For ZrHfS4 (P-3m1), we search for the share of Zr replaced by Ti that gives a volume per atom of 21.71 Å³ within 0.09 Å³. The calculations use PBE+D3(BJ) in the unnamed code. Calculations are possible at 0, 25, 50, 75 and 100 % and at no intermediate or further settings.

We start at 100 % and obtain 19.98 Å³. A first result below the target at the outermost setting leaves only one direction open. The search therefore turns to 50 % and finds 20.87 Å³. A linear estimate from the last two runs places the target near 3 %. We run at 0 %, the closest setting available, and obtain 21.76 Å³. The result meets the target within the tolerance, and the search stops after three runs.